The search here runs through 11 crystals that contain scandium, looking for a band gap of 1.42 eV within 0.10 eV. Each candidate is calculated in turn with r2SCAN+rVV10, using VASP 6.6.1. Before these calculations, the crystal structures had been relaxed with PBEsol. The table below lists the mean atomic mass of each candidate, known beforehand.

| candidate | structure | mean atomic mass (u) |
|---|---|---|
| YSc3GaN5 | R3m | 36.4 |
| YSc3B2N6 | Cm | 27.5 |
| YScInN3 | P3m1 | 48.5 |
| ScIn3 | Cu3Au type | 97.4 |
| YSc2AlN4 | Cm | 32.7 |
| Y2ScInN4 | R3m | 49.2 |
| ScBiO3 | Cc | 60.4 |
| ScAlO3 | I4/mcm | 24.0 |
| Sc2AlGaN4 | Cm | 30.3 |
| ScNb2 | P6_3/mmc | 76.9 |
| Sc2CuAgCl8 | P-4 | 45.4 |

Guided by earlier results for crystals that contain scandium, the search relies on the finding that those with a higher mean atomic mass mostly show a smaller band gap.

To begin, YSc2AlN4 is calculated. Its band gap is 0.77 eV. To bring the value up, a crystal with a lower mean atomic mass is chosen: ScAlO3, at 24.0 u. It gives 3.19 eV. Going by a straight line through the last two results, the target should sit at a mean atomic mass of about 30.4 u. Next comes Sc2AlGaN4 (30.3 u), giving 1.41 eV. This crystal fits, and the search ends here.